### Tuning the lattice parameter a of Ge5Sn3 (P3m1) by pressure

The aim of this series is to determine at which pressure the lattice parameter a of Ge5Sn3 (P3m1) reaches 4.2740 Å, within 0.0030 Å. Calculations with PBE in GPAW are used to answer this. The runs are restricted to 0, 0.5, 1 and 2 GPa, and no other settings are available.

The initial run was made at 0 GPa and produced 4.2890 Å.

Because pressure usually shortens the lattice parameters, a value that is too high indicates which side of the range to pursue. The run at 1 GPa was chosen on that basis and yields 4.2581 Å.

A straight line through the last two runs reaches the target at about 0.49 GPa. The nearest available setting is 0.5 GPa, which gave 4.2729 Å.

The tolerance is met, and the search is accordingly closed.